At which share of S replaced by Se does Na5InS4 (P2_1/m) have a lattice parameter a of 7.09 Å? A deviation of up to 0.01 Å is accepted. The search uses MACE-MPA-0 calculations run in MACE. Only the settings 0, 37.5, 50, 87.5 and 100 % are available for runs.

At 100 %, the first run gives 7.12 Å.

Run 1 used the outermost setting. The value was above the target. Settings past this end do not exist. The search therefore continues inward with 87.5 %. This run gives 7.09 Å.

This lies within the tolerance. The search ends after two runs.